Among 10 crystals of three elements, we seek one whose shear modulus equals 102 GPa within 3 GPa, evaluating the candidates one after another with SevenNet-l3i5 in SevenNet.

Values of the volume per atom from earlier calculations are available for all candidates and appear in the table that follows.

| candidate | structure | volume per atom (Å³) |
|---|---|---|
| TaVO4 | I-4m2 | 12.77 |
| MnCdO2 | R-3m | 12.51 |
| ZrAl6W | C2/m | 16.18 |
| W3SiGe5 | Fmm2 | 15.08 |
| NbSi7C8 | R3m | 10.95 |
| Ti2MnRu | P4/mmm | 14.16 |
| FeCo6Pt | P4/mmm | 11.57 |
| Al3As2P | I-4m2 | 22.47 |
| TiSnC2 | R-3m | 11.74 |
| AlInMo6 | Pm-3 | 16.06 |

For crystals of three elements, earlier results indicate that the shear modulus is mostly lower where the volume per atom is larger, and the search made use of this.

For the first candidate, MnCdO2, the calculation gives 45 GPa.

This is too low, so a crystal with a smaller volume per atom comes next: NbSi7C8, whose volume per atom is 10.95 Å³. It gives 103 GPa.

Since this result lies within the tolerance, the crystal is the one sought, and no further candidates were needed.